Among 10 crystals that contain zinc, which has a refractive index of 2.060, within 0.010? We calculate the refractive index for one candidate after another with HLE16 in VASP. All structures had been relaxed with r2SCAN before these calculations were made. The band gap of each candidate is known from earlier calculations and is listed below.

| candidate | structure | band gap (eV) |
|---|---|---|
| Mg3ZnTe4 | P-43m | 2.8 |
| Sr2ZnWO6 | I4/m | 3.2 |
| Zn3HgSeS3 | P3m1 | 2.1 |
| Mg3ZnS4 | P-43m | 4.5 |
| ZnSe | zinc blende | 2.6 |
| Mg3ZnSe4 | P-43m | 3.5 |
| ZnTe | zinc blende | 2.1 |
| Zn3CdSeS3 | P3m1 | 2.8 |
| Ba2ZnWO6 | Fm-3m | 3.0 |
| Ca2ZnWO6 | I4/m | 3.2 |

Among crystals that contain zinc, a larger band gap mostly goes with a lower refractive index, according to earlier results. The search uses this rule.

A first calculation, for Mg3ZnS4, yields a refractive index of 1.870.

The result falls short of the target. We therefore choose Mg3ZnSe4, whose band gap is smaller (3.5 eV), and obtain 1.994.

The line through the two most recent results reaches the target near a band gap of 3.0 eV. We take Ba2ZnWO6 (3.0 eV) and obtain 2.063.

The result meets the target of 2.060, so this is the crystal that was looked for.